## Selection by effective electron mass within crystals that contain antimony

This section reports on a search among 13 crystals that contain antimony for one with an effective electron mass of 0.191 mₑ, with a tolerance of 0.010 mₑ. Each candidate is calculated in turn with r2SCAN+D4 in the unnamed code.

The minimum direct gap of each candidate is known from earlier calculations and is listed below.

```
candidate          minimum direct gap (eV)
GaAlSb2 (Pmn2_1)                      1.22
Sb2Te3 (R-3m)                         0.35
Al5Ga3Sb4As4 (Cm)                     0.40
Al2Ga3SbAs4 (R3m)                     0.47
BiSbSe3 (R3m)                         0.44
CaMg2Sb2 (P-3m1)                      2.04
Bi3SbTe3Se3 (R3m)                     0.55
Al2GaSbAs2 (P3m1)                     0.44
Al4SbAs2P (R3m)                       1.26
Li4CuAgSb2 (R3m)                      0.92
MgSbSe3 (R-3)                         1.60
Al4BiSbAs2 (R3m)                      0.35
Al4SbAs3 (Cm)                         1.56
```

Earlier results for crystals that contain antimony show that those with a larger minimum direct gap mostly have a larger effective electron mass, and this guides the choice of candidates. The search started from Al4BiSbAs2, for which the calculated effective electron mass is 0.104 mₑ. As the value is too low, the search moved to a larger minimum direct gap, taking Bi3SbTe3Se3 (0.55 eV). The outcome was 0.190 mₑ. This crystal meets the requirement, and the search is accordingly closed.